The pressure at which Pt2Ge (P6_3/mmc) attains a specified change in volume per atom

The aim is to find the pressure at which Pt2Ge (P6_3/mmc) attains a change in volume per atom of -1.94 % (tolerance 0.20 %). Calculations with PBEsol in VASP are used to answer this. The admissible settings are limited to 1.5, 3, 4.5 and 6 GPa.

The search begins at 4.5 GPa, which gives -2.35 %. The value falls short of the target, and one run alone does not indicate the direction of change. A second run at 6 GPa yields -3.10 %. A straight line through the last two runs reaches the target at about 3.7 GPa. The nearest available setting, 3 GPa, gives -1.58 %. The results for the adjacent settings 3 GPa and 4.5 GPa enclose the target of -1.94 %, yet both lie outside the tolerance. The search thus ends without a match. The better of the two is 3 GPa, at -1.58 %. Linear interpolation between the results indicates a crossing at about 3.7 GPa.

The complete record of runs, in the order in which they were made, is as follows.

| pressure (GPa) | change in volume (%) |
|---|---|
| 4.5 | -2.35 |
| 6 | -3.10 |
| 3 | -1.58 |